One at a time, 15 films that contain tungsten are examined with PBE in the unnamed code to find a crystal whose density of states near the Fermi level comes to 0.67 states/eV per atom, within 0.03 states/eV per atom. For each candidate, the mean nearest-neighbour distance is already known from previous calculations:

```
candidate           crystal structure                     film  mean nearest-neighbour distance (Å)
Zr3RuW2Si3(010)                  Amm2                   12.2 Å                                 2.60
TiAl4W(010)                      Amm2                    7.7 Å                                 2.69
Ru3W3Se2O10(100)                    –  10 Å, Se at the surface                                 2.00
Co3W(0001)                   P6_3/mmc                    8.2 Å                                 2.45
TaW3(0001)                       R-3m                    4.6 Å                                 2.53
WSiAs(0001)                         –   9 Å, As at the surface                                 2.52
Hf2W10Si15Ge3(010)                  –  12 Å, Hf at the surface                                 2.57
TiW2(010)                        Cmmm                   20.2 Å                                 2.70
TaW2N3(11-20)                   P-6m2                    8.7 Å                                 2.13
W3MoSi8(010)                     Cmmm                    3.9 Å                                 2.51
Ta3NbWC5(100)                       –    9 Å, W at the surface                                 2.09
WC(11-20)                           –    9 Å, C at the surface                                 1.99
W2Mo5(001)                       C2/m                    5.2 Å                                 2.56
TiWCN(11-20)                     P3m1                    4.4 Å                                 2.04
WMoN(110)                        Imma                    7.5 Å                                 2.03
```

Among films that contain tungsten, previous calculations indicate that a larger mean nearest-neighbour distance usually goes with a higher density of states near the Fermi level. This trend informs which candidate to examine next.

The first candidate is TaW3(0001), whose density of states near the Fermi level comes out as 1.14 states/eV per atom. The result exceeds the target, and the search turns to a smaller mean nearest-neighbour distance. The choice is TiWCN(11-20), at 2.04 Å, which yields 0.66 states/eV per atom. That matches the target of 0.67 states/eV per atom, so this crystal is the one being looked for.